Search over thickness of a film with (110) faces for a prescribed surface energy in CdO (zinc blende)

The aim is to find the thickness of a film with (110) faces at which the surface energy of CdO (zinc blende) equals 0.956 J/m² to within 0.002 J/m². Calculations were performed with LDA in GPAW 26.7.0. Within this data set, the setting takes the values 3.5, 7.1, 10.6 and 14.2 Å only.

Starting at 14.2 Å, the calculation gives 0.964 J/m². A value that is too high at the very end of the range leaves only the settings on one side to be tried, and the search accordingly moved to 7.1 Å, where the result was 0.957 J/m². The deviation from the target of 0.956 J/m² is within the tolerance, and the search ends after two runs.